Our aim was to find a candidate among 9 crystals of space group P-4m2 that contain oxygen with a formation energy within 0.06 eV/atom of -2.84 eV/atom. The calculations were done one crystal at a time in the unnamed plane-wave code with PBE.

Earlier calculations give us the volume per atom of each candidate, listed in the following table.

```
candidate	volume per atom (Å³)
Ba3Ca3GaBiO2	27.631
YNbS2O2	16.844
HfSn3O8	11.805
Ba3Ca3AlBiO2	28.001
HfGeO4	10.936
ZnCuO2	12.036
Hf3WO8	11.026
LaTaO4	12.796
LuTaO4	11.462
```

Among crystals of space group P-4m2 that contain oxygen, earlier results show that a higher formation energy is mostly found where the volume per atom is larger. This guided our choice.

The first candidate is Ba3Ca3GaBiO2, and its formation energy comes out as -1.37 eV/atom.

This is higher than we want, so we went to LaTaO4, whose volume per atom of 12.796 Å³ is smaller. We get -2.88 eV/atom.

This crystal fits the target of -2.84 eV/atom, and the search ends after two runs.